Using GFN1-xTB in tblite, I search for the biaxial strain in the (0001) plane that gives W2SeS3 (P3m1) a minimum direct gap of 1.88 eV, with a tolerance of 0.02 eV. Only the following settings can be used for a run: -1, -0.5, 0, +0.5 and +1 %.

Starting at 0 %, I get 1.70 eV.

That is too low, and one run does not tell me which way to go, so I make a second run at -1 %. It gives 1.87 eV. That is within the tolerance, so the search stops here.